# Ionisation energy among films with (11-20) faces

We calculate the ionisation energy of 13 films with (11-20) faces one after the other with HSE06+D3(BJ) in VASP, until a value lies within 0.050 eV of 5.688 eV. Crystal structures were taken from earlier r2SCAN relaxations.

The candidates and their band gaps, as obtained in earlier calculations, are as follows.

\begin{tabular}{lrrr}
\hline
candidate & crystal structure & film & band gap (eV) \\
\hline
ZnSe(11-20) & wurtzite & 8.1 Å & 3.23 \\
Cd2PCl(11-20) & R3m & 10.8 Å & 1.65 \\
CdHgSeS(11-20) & R3m & 8.6 Å & 1.89 \\
Ga3In2As4P(11-20) & R3m & 8.2 Å & 1.77 \\
Ga2InSbAs2(11-20) & P3m1 & 6.4 Å & 0.89 \\
InGaZnO4(11-20) & R3m & 8.3 Å & 2.97 \\
BaAgAs(11-20) & P6\_3/mmc & 9.1 Å & 0.97 \\
ZnHgTeSe(11-20) & P3m1 & 4.3 Å & 2.78 \\
In2SbP(11-20) & P3m1 & 4.4 Å & 2.28 \\
ZnHgTeS(11-20) & P3m1 & 6.5 Å & 2.29 \\
Al2GaIn2P5(11-20) & R3m & 6.0 Å & 1.31 \\
ZnCdO2(11-20) & P3m1 & 10.1 Å & 2.02 \\
In3P2N(11-20) & P3m1 & 7.9 Å & 1.46 \\
\hline
\end{tabular}

Earlier results show a trend for films with (11-20) faces. Those whose band gap is larger mostly have a higher ionisation energy, and this guides the selection.

1. We start with ZnHgTeSe(11-20): 6.187 eV.
2. Since the value is above the target, the next candidate has a smaller band gap: ZnHgTeS(11-20) at 2.29 eV, giving 6.157 eV.
3. To bring the value down, CdHgSeS(11-20) is chosen for its smaller band gap of 1.89 eV. It yields 6.195 eV.
4. The result for CdHgSeS(11-20) moved away from the target, against the rule of thumb, so the band gap is not all that counts. The search continues. Since the value is above the target, the next candidate has a smaller band gap: In3P2N(11-20) at 1.46 eV, giving 5.718 eV.

This is the crystal the search was looking for.